# The electron affinity of films that contain aluminium and the search for a target value

This part of the report searches 12 films that contain aluminium for one with an electron affinity of 4.2 eV, within 0.1 eV, and the electron affinity of each candidate is calculated in turn with LDA in SIESTA 5.4.2. The geometries were not relaxed as part of these calculations, but had been relaxed beforehand with PBE. From earlier calculations, the band gap is available for every candidate, as shown in the following table.

| candidate | crystal structure | film | band gap (eV) |
|---|---|---|---|
| Al3GaSb3As(11-20) | R3m | 4.3 Å | 1.519 |
| AlGaIn2N4(11-20) | P3m1 | 8.4 Å | 0.779 |
| Al5AsP4(100) | I-4 | 8.8 Å | 0.540 |
| Al2InP2N(11-20) | P3m1 | 3.7 Å | 2.015 |
| AlGa2In2As5(11-20) | R3m | 6.3 Å | 0.450 |
| Al2GaInN4(010) | Cm | 6.5 Å | 1.607 |
| Al2InSb2As(11-20) | P3m1 | 6.6 Å | 0.277 |
| Al2InSb3(11-20) | P3m1 | 6.7 Å | 0.186 |
| AlBN2(11-20) | R3m | 4.3 Å | 0.879 |
| AlGaInSb3(11-20) | P3m1 | 9.0 Å | 0.769 |
| Li2AlGaO4(010) | C2/m | 7.2 Å | 2.529 |
| ScAlN2(110) | P4/mmm | 8.7 Å | 1.269 |

For films that contain aluminium, earlier results indicate that a larger band gap usually goes together with a smaller electron affinity. This helped in deciding which candidate to try. Starting with Al2InSb3(11-20), the electron affinity comes out as 4.7 eV. Since the result is too high, I chose a crystal with a larger band gap next, namely AlGaIn2N4(11-20) (0.779 eV), and it gives 4.8 eV. The value for AlGaIn2N4(11-20) moved away from the target instead of toward it, so the band gap is not the whole story, and further candidates were tried. Because the last result is too high, Al3GaSb3As(11-20) was taken next, as its band gap of 1.519 eV is larger, and the calculation gives 3.7 eV. The last two results give a straight line that reaches the target at a band gap of roughly 1.183 eV, and ScAlN2(110), whose band gap of 1.269 eV is nearest among those left, gives 2.6 eV. Against the rule of thumb, ScAlN2(110) moved the result further from the target, which shows that the band gap alone does not decide the outcome, and the search goes on. Since the result is too low, I chose a crystal with a smaller band gap next, namely AlBN2(11-20) (0.879 eV), and it gives 4.2 eV. This value is sufficiently close to the target, so this crystal is the one the search was aiming for.